We look for the biaxial strain in the (0001) plane that brings the maximum zone-centre phonon frequency without LO shift of MoTeSe (P-6m2) to 331.6 cm⁻¹, to within 0.8 cm⁻¹, with rVV10 calculations run in the unnamed code. The available settings are -4.5, -3, -1.5 and 0 %, and no others.

A first calculation at 0 % yields 315.9 cm⁻¹.

The first run used an end setting of the range and its result was too low, so only settings on one side remain. The next is −3 %, which gives 326.8 cm⁻¹.

A linear estimate based on the last two runs gives about −4.3 %. The closest setting available is −4.5 %, with 331.2 cm⁻¹.

That meets the target 331.6 cm⁻¹ within the tolerance. Search complete after three runs.